# Target density for VWC2 (Pmm2) and the biaxial strain in the (001) plane that gets there

Runs with MACE-MPA-0 in MACE are used to pin down the biaxial strain in the (001) plane at which the density of VWC2 (Pmm2) equals 10.79 g/cm³, to within 0.02 g/cm³. Worth bearing in mind that runs are limited to 0, +1, +2 and +3 %.

A first calculation at 0 % comes out at 10.92 g/cm³. +2 % was chosen next because stretching a crystal usually lowers its density and the last value was too high. It comes out at 10.66 g/cm³. Drawing a straight line through the last two points puts the target near +1.0 %. We run the nearest available setting, +1 %, and get 10.79 g/cm³. That is within the tolerance of the target, so the search stops here after three runs.